Using PET-OMAD-S calculations in UPET, one crystal at a time, we look among 10 crystals of space group R-3m for a bulk modulus of 247 GPa, within 9 GPa. Earlier calculations give the mean nearest-neighbour distance of each candidate, as listed in the table below.

| candidate | mean nearest-neighbour distance (Å) |
|---|---|
| KBiS2 | 2.9156 |
| Ti2Ta2VC5 | 2.1506 |
| Mg7Te6Se | 2.9114 |
| KYS2 | 2.8399 |
| Sc2ZrB6 | 2.0414 |
| YOF | 2.3037 |
| LuTlSe2 | 2.9127 |
| GaAlN2 | 2.0547 |
| TiTaC2 | 2.1772 |
| Si2Ge3SnN8 | 1.8712 |

Earlier results for crystals of space group R-3m show that mean nearest-neighbour distance and bulk modulus mostly move in opposite directions, so that a larger mean nearest-neighbour distance tends to go with a smaller value of bulk modulus. We use this to guide the choice among the candidates.

For YOF, our first candidate, the result is 137 GPa.

We are below the target and therefore move to a smaller mean nearest-neighbour distance. For Si2Ge3SnN8, at 1.8712 Å, we find 240 GPa.

With this result the search ends, since the crystal matches the target of 247 GPa.